## Screening crystals of space group R3m that contain sulfur for a target band gap

The question is which of 8 crystals of space group R3m that contain sulfur has a band gap of 0.47 eV, within 0.04 eV. The band gap is calculated with LDA in SIESTA 5.4.2, one candidate at a time.

Here are the formation energies of the candidates, taken from calculations done before:

```
candidate   formation energy (eV/atom)
MgSnCS                           0.348
Zn5Te2SeS2                      -0.541
Bi4Te3S3                        -0.385
ZnAlPS                          -0.715
InBi3S6                         -0.561
Ga2SeS                          -0.690
Hg5TeSe2S2                      -0.235
GeSnTeS                         -0.337
```

Looking at earlier results for crystals of space group R3m that contain sulfur, the ones with a higher formation energy mostly show a smaller band gap, so the formation energy serves as a guide in the choice.

First up is Ga2SeS, with a band gap of 1.02 eV. Too high. A higher formation energy should help, so Bi4Te3S3 is next, with a formation energy of -0.385 eV/atom, and it gives 0.16 eV. A straight line through the last two results puts the target at a formation energy of about -0.495 eV/atom. Of the remaining candidates, Zn5Te2SeS2 comes nearest (-0.541 eV/atom), and it gives 0.35 eV. That is too low, so the next candidate should have a lower formation energy: InBi3S6, with -0.561 eV/atom. It gives 0.48 eV. So this crystal is the one, found after four runs.